## Target mean nearest-neighbour distance of FeCoNiPd (Pmmm): scan over strain along [010] under uniaxial stress

Calculations with PBE in VASP were run for FeCoNiPd (Pmmm) to find the strain along [010] under uniaxial stress giving a mean nearest-neighbour distance of 2.557 Å, within 0.002 Å. Only the settings -3, -1.5, 0, +1.5 and +3 % were accessible to the calculations.

At -3 %, the first calculation gave 2.550 Å.

So far the value had been too low. It is established that stretching a crystal usually moves its atoms apart, so -1.5 % was chosen for the next run, and it gave 2.558 Å.

With this result inside the tolerance, the search was complete after two runs.

Interpolation between the runs placed the exact value of 2.557 Å at about -1.69 %.